Here is our question. At which pressure does the density of NbBi2O6 (Pbca) reach 8.32 g/cm³, within 0.09 g/cm³? We answer it with CHGNet 0.3.0 calculations in the chgnet package. Only the following settings can be chosen for a run: 0, 5, 10 and 20 GPa.

We begin at 0 GPa. The first run gives 7.72 g/cm³. The current value is too low. Here the physics helps, since pressure raises the density. The next setting is therefore 10 GPa. It gives 8.91 g/cm³. Draw a straight line through the last two runs. It reaches the target at about 5.0 GPa. The nearest available setting is 5 GPa, which gives 8.34 g/cm³. This is within the tolerance. So the search stops here.